**Adjusting the pressure to obtain the required minimum direct gap in ScAlBi2O6 (P4/mmm)**

Using VASP 6.6.1 with TPSS, a series of runs is made to locate the pressure at which the minimum direct gap of ScAlBi2O6 (P4/mmm) matches 1.10 eV to within 0.01 eV. It should be borne in mind that the workflow permits runs at 0, 4, 8 and 16 GPa alone.

At 0 GPa, the starting point, the result is 1.07 eV. The first run was made at one end of the range of settings, and its value came out too low. Only settings on one side of it therefore remain, so 8 GPa was run next, giving 1.14 eV. The last two points, joined by a straight line, meet the target at around 3.4 GPa. Taking the nearest available setting, 4 GPa, the result is 1.11 eV. The target is reached to within tolerance, and the search ends.